A minimum optical phonon frequency of 42.1 cm⁻¹, within 3.0 cm⁻¹, is the target of this search among 9 crystals that contain lithium. For each candidate, the minimum optical phonon frequency is obtained from a separate HSE06 calculation in the unnamed code. Values of mean nearest-neighbour distance from earlier calculations are given for each candidate in the following table.

```
candidate        structure  mean nearest-neighbour distance (Å)
LiAgB2Se4              I-4                                2.207
LiIn2AgS4              I-4                                2.476
LiAgB2S4               I-4                                2.077
LiAl2AgTe4             I-4                                2.666
LiAgB2Te4              I-4                                2.403
Li2Al2SeS3              C2                                2.320
Li2ZnSiSe2S2            C2                                2.271
LiAgB2O4               I-4                                1.675
Li2O          antifluorite                                1.978
```

Candidates are selected using a trend found in earlier results for crystals that contain lithium: those with a larger mean nearest-neighbour distance mostly have a lower minimum optical phonon frequency. The first candidate is Li2Al2SeS3, for which a minimum optical phonon frequency of 109.6 cm⁻¹ is obtained. The last result exceeds the target. A candidate with a larger mean nearest-neighbour distance is therefore calculated: LiIn2AgS4 (2.476 Å), which yields 56.4 cm⁻¹. A larger mean nearest-neighbour distance is sought in the next candidate because the last result lies above the target. This leads to LiAl2AgTe4, with 2.666 Å, which gives 42.2 cm⁻¹. The target is thereby met within the tolerance, and this crystal is taken as the one looked for.